Using LDA in VASP 6.6.1, we work through 13 crystals that contain nitrogen, one at a time, in search of a band gap of 2.791 eV within 0.100 eV. A relaxation with r2SCAN+rVV10 provides the crystal structures used here.

Each candidate comes with a known mean atomic mass, collected in the table below.

```
candidate    structure  mean atomic mass (u)
Al4Ga2Sb3N3       P3m1                  54.6
GaInSbN             Cm                  80.1
PdN2O6          P2_1/c                  25.6
Ga2BrN           P-6m2                  58.3
NaCNO               Cm                  16.3
GaBSbN            P3m1                  54.1
InB2PN2           Amm2                  32.6
AlBPN             Amm2                  20.7
CuCNO               Cm                  26.4
H2C9S2I2N2         P-1                  26.8
AlB2N3            C2/m                  15.1
InBPN             Amm2                  42.7
GaBAsN            P3m1                  42.4
```

Earlier results for crystals that contain nitrogen show that those with a higher mean atomic mass mostly have a smaller band gap. This guides the choice of candidates.

The search starts at H2C9S2I2N2, whose band gap is 1.342 eV. The value falls short of the target, so we move to AlB2N3, whose mean atomic mass of 15.1 u is lower. It gives 2.832 eV. The value lies within the tolerance, so this is the crystal in question and no further candidates need checking.